### Screening films with (11-20) faces by ionisation energy

Question: which of these 11 films with (11-20) faces reaches an ionisation energy of 6.45 eV, within 0.06 eV? We answer it with r2SCAN in VASP, one candidate per run. We already know the band gap of every candidate from earlier calculations:

```
candidate         crystal structure   film  band gap (eV)
HgCdTe2(11-20)                  R3m  4.7 Å          1.899
ZnHgSeS(11-20)                  R3m  4.0 Å          2.143
CdS(11-20)                 wurtzite  4.1 Å          2.760
ZnS(11-20)                      R3m  7.6 Å          3.153
MgCdAsCl(11-20)                P3m1  6.6 Å          0.988
Al2CO(11-20)                  P-6m2  3.5 Å          2.551
Ga2BAs3(11-20)                 P3m1  3.9 Å          1.940
GeTe(11-20)                     R3m  4.2 Å          0.737
PdTeSe(11-20)                  P3m1  3.9 Å          0.684
SrAgAs(11-20)              P6_3/mmc  6.7 Å          0.146
BeCdHgSe3(11-20)               P3m1  6.1 Å          1.801
```

Among films with (11-20) faces, the ionisation energy is mostly higher where the band gap is larger. This is known from earlier results. We choose candidates with it in mind.

The search begins with PdTeSe(11-20), which gives 4.79 eV. The result is too low, so we go to a larger band gap. The next candidate is ZnS(11-20) (band gap 3.153 eV). We get 6.41 eV. This value is close enough to 6.45 eV. We have found our crystal.